**Finding the pressure that gives B2PN (P-6m2) the density we want**

We now use Quantum ESPRESSO 7.5 and PBE+D3(BJ) to find out at what pressure the density of B2PN (P-6m2) comes to 2.19 g/cm³, allowing a tolerance of 0.01 g/cm³. Runs are possible at 0, 1, 2 and 4 GPa, and at no other settings in between or beyond these.

The first run, at 0 GPa, gives 2.10 g/cm³.

So far the value is too low. Since pressure raises the density, the next setting to try is 1 GPa, which gives 2.19 g/cm³.

That is close enough to the target of 2.19 g/cm³, and we can stop.